Among 12 films with (110) faces, the aim is to find one whose ionisation energy equals 5.23 eV to within 0.09 eV. Candidates are calculated one after another with HSE06@PBE in GPAW. The structures were taken from an earlier relaxation with PBEsol. For each candidate, the band gap is known from earlier calculations and is given below.

```
candidate     crystal structure             film  band gap (eV)
ZnS(110)            zinc blende            5.7 Å          3.441
CsSrCl3(110)               Cmcm            8.3 Å          6.106
NaBr(110)             rock salt            4.2 Å          4.999
Na2HF(110)               P4/mmm            7.0 Å          4.601
Sn2SeS3(110)               Imm2           10.5 Å          1.490
BPC2(110)                P222_1           11.4 Å          0.786
SnC(110)            zinc blende  7.1 Å, H-capped          2.909
AlN(110)            zinc blende            7.7 Å          3.572
GaN(110)            zinc blende            7.9 Å          2.763
CdTe(110)           zinc blende            4.6 Å          2.701
BN(110)             zinc blende            7.7 Å          3.912
Li2S(110)          antifluorite            4.0 Å          4.314
```

For films with (110) faces, earlier results indicate that the band gap and the ionisation energy mostly rise together: a larger band gap tends to accompany a higher ionisation energy. The choice of candidates follows this.

The search starts with NaBr(110), whose ionisation energy comes out as 7.05 eV.

This result is too high, so the next candidate has a smaller band gap: Sn2SeS3(110), with 1.490 eV. It gives 6.42 eV.

Because the result is too high, BPC2(110) is calculated next. Its band gap of 0.786 eV is smaller, and it yields 5.20 eV.

With this result the search for a crystal matching 5.23 eV is complete.